This section describes a search for the pressure that brings the linear thermal expansion coefficient at 300 K of CsCl (CsCl type) to 33.11 ×10⁻⁶/K, with a tolerance of 2.00 ×10⁻⁶/K. All runs use PBEsol in Quantum ESPRESSO 7.5. No setting other than 0, 1.5, 3, 4.5 and 6 GPa can be used in a run.

A first calculation at 0 GPa yields 49.76 ×10⁻⁶/K.

Because the first run was placed at the end of the available range and its value was too high, the search is restricted to the settings on one side. The next run uses 3 GPa, and 25.26 ×10⁻⁶/K is obtained.

From a linear estimate based on the last two results, the target is expected near 2.0 GPa. The closest setting that can be used is 1.5 GPa, where 33.02 ×10⁻⁶/K is obtained.

The target is thereby met within the tolerance, so no further runs are made.